To find a volume per atom of 10.75 Å³, within 0.90 Å³, among 11 crystals of three elements, we calculate the volume per atom of single candidates in turn, with MACE-MPA-0 in MACE.

For every candidate the mean atomic mass is known beforehand, and we list it below.

```
candidate,mean atomic mass (u)
Fe8Si7Ge (R3),44.75
NbMoN2 (P6_3/mmc),54.22
ScZrCu2 (P4/mmm),65.82
BaLaBi (I4/mmm),161.74
Zn5CdO6 (R3),44.61
Cd2PI (P3m1),95.67
Al2PN (P3m1),24.74
Ga2Ni3Ag3 (Pmmm),79.89
TaNbCo4 (P-6m2),84.93
Al2PtIr (Heusler),110.32
CoAuSn8 (C222),120.56
```

For crystals of three elements, earlier results suggest that mean atomic mass and volume per atom mostly rise together. A candidate with a higher mean atomic mass is therefore likely to have a larger volume per atom, and we choose accordingly. The first candidate is CoAuSn8, and its volume per atom comes out as 24.25 Å³. This is too high, so we turn to a crystal with a lower mean atomic mass: ScZrCu2, whose mean atomic mass is 65.82 u. It gives 17.38 Å³. The value lies above the target. Moving to a lower mean atomic mass, we calculate Fe8Si7Ge, whose mean atomic mass is 44.75 u, and get 10.98 Å³. This crystal meets the requirement, which completes the search.